## Target Debye temperature within a set of crystals that contain arsenic

Which of 8 crystals that contain arsenic has a Debye temperature of 236.2 K, within 10.0 K? We calculate the Debye temperature for one candidate at a time, with PBE in GPAW 26.7.0.

Earlier calculations have already provided the mean nearest-neighbour distance of every candidate:

```json
[
  {"candidate": "Na3As", "structure": "P6_3/mmc", "mean nearest-neighbour distance (Å)": 2.9663},
  {"candidate": "Na3AsSe4", "structure": "P-42_1c", "mean nearest-neighbour distance (Å)": 2.6129},
  {"candidate": "B3SbAs2", "structure": "Imm2", "mean nearest-neighbour distance (Å)": 2.1107},
  {"candidate": "BaSrCd4As4", "structure": "C2/m", "mean nearest-neighbour distance (Å)": 2.8549},
  {"candidate": "Al2InAs2N", "structure": "I-4m2", "mean nearest-neighbour distance (Å)": 2.2786},
  {"candidate": "Al5AsP4", "structure": "I-4", "mean nearest-neighbour distance (Å)": 2.3956},
  {"candidate": "Li4Zn3CdAs4", "structure": "P-43m", "mean nearest-neighbour distance (Å)": 2.5985},
  {"candidate": "Al4AsP3", "structure": "Pm", "mean nearest-neighbour distance (Å)": 2.3570}
]
```

The choice is guided by earlier results for crystals that contain arsenic: there, a larger mean nearest-neighbour distance mostly means a lower Debye temperature.

We start with Li4Zn3CdAs4. Its Debye temperature comes out as 346.8 K. The result is above the target, so the next candidate has a larger mean nearest-neighbour distance. BaSrCd4As4, at 2.8549 Å, gives 232.2 K. This is the crystal that was looked for, and the search ends.